## Which of the crystals that contain indium reaches the wanted maximum zone-centre phonon frequency without LO shift?

This page follows a search among 10 crystals that contain indium for a maximum zone-centre phonon frequency without LO shift of 307.3 cm⁻¹, within 10.0 cm⁻¹. Each candidate gets its own AM05 calculation in SIESTA. The table below lists the volume per atom of each candidate from earlier calculations.

```
candidate	volume per atom (Å³)
AlIn2Sb3 (Imm2)	33.1
AlInO3 (R3m)	11.1
InBN2 (P3m1)	10.5
In4AsP3 (P-4m2)	26.6
InBSbAs (Pmm2)	23.2
Sc3InN (Pm-3m)	17.4
ScInN2 (R-3m)	12.0
AlIn2Cu3O6 (C2/m)	12.6
CuInS2 (I-42d)	21.3
Sc2GaInS6 (P-3m1)	22.3
```

Earlier results for crystals that contain indium show that those with a larger volume per atom mostly have a lower maximum zone-centre phonon frequency without LO shift. We use this to guide the choice.

We start with Sc2GaInS6, which gives 425.0 cm⁻¹. This is too high, so we move to a crystal with a larger volume per atom: In4AsP3, with 26.6 Å³. It gives 323.2 cm⁻¹. We need a lower result, so we take AlIn2Sb3, with a larger volume per atom of 33.1 Å³. The calculation gives 304.8 cm⁻¹. That makes this crystal the one we want, and we stop here.